This search looked for the share of Na replaced by Li that brought the density of Na6MnCl8 (Fm-3m) to 2.239 g/cm³, within 0.004 g/cm³, using PBE calculations in the unnamed code. The settings open to the runs were limited to 0, 33.3, 66.7, 83.3 and 100 %.

At 66.7 %, the first result was 2.201 g/cm³. Since the result was too low and a single run did not show the direction, 83.3 % was tried next. The value there was 2.242 g/cm³. The run at 83.3 % gave 2.242 g/cm³, close enough to 2.239 g/cm³, so no further runs were made. The search took two runs.